For TiSi3O8 (P3m1), the share of Si replaced by Sn is sought that brings the lattice parameter a to 5.89 Å, within 0.04 Å, using r2SCAN calculations in VASP. No setting other than 0, 33.3, 66.7 and 100 % can be run.

At 33.3 %, the first run yields 5.67 Å. One run cannot show the direction for a value below the target. A run at 0 % is added and gives 5.36 Å. The linear estimate from the last two runs is about 57 %. The closest setting available is 66.7 %, which gives 5.87 Å. This is within the tolerance, so the search ends.